For MnFeNi3Pd3 (P-4m2), the question is what biaxial strain in the (001) plane gives a density of 9.642 g/cm³, within 0.008 g/cm³. Runs at different settings were calculated in UPET with PET-OMat-S. It should be kept in mind that runs are possible only at -1, -0.5, 0, +0.5 and +1 %.

Starting at −1 %, the calculated value is 9.683 g/cm³. Because stretching a crystal usually lowers its density, and the value at this point is too high, it makes sense to move to −0.5 %. This run gave 9.641 g/cm³. The target of 9.642 g/cm³ is reached at −0.5 %, where the value is 9.641 g/cm³. This needed two runs. If the runs are interpolated, the setting for exactly 9.642 g/cm³ comes out as about −0.512 %.